Which of 11 crystals that contain selenium has a density of 5.0 g/cm³, within 0.1 g/cm³? The density is calculated for one candidate at a time with r2SCAN+D3(BJ)-ATM in the unnamed code. The mean atomic mass of each candidate is already known and listed below.

```
candidate          mean atomic mass (u)
Sn4Se5S3 (Cm)                      80.5
HfPtSe2S2 (P2/m)                   99.3
GeSn2Se3S3 (P31m)                  71.5
AlCuSe2 (I-42d)                    62.1
TaSe5 (Cmcm)                       96.0
HgSe (P3_221)                     139.8
MgCdSeS (P3m1)                     61.9
Ga2SeS (Cm)                        62.6
Bi3Te2Se (P-3m1)                  160.2
HfSeS (P3m1)                       96.5
GaSe (R3m)                         74.3
```

Earlier results for crystals that contain selenium show that a higher mean atomic mass mostly goes with a higher density. This guides the choice of candidates.

1. The first run is for AlCuSe2. Its density is 4.8 g/cm³.
2. The value falls short. Moving to a higher mean atomic mass, the next candidate is Ga2SeS (62.6 u). It gives 4.5 g/cm³.
3. Ga2SeS did not behave as the rule of thumb expects. Its result went further from the target. So the mean atomic mass alone does not decide. A result below the target was obtained, so GeSn2Se3S3 was selected, having a higher mean atomic mass of 71.5 u. The calculation gave 5.0 g/cm³.

That is close enough to 5.0 g/cm³. This crystal is the one looked for.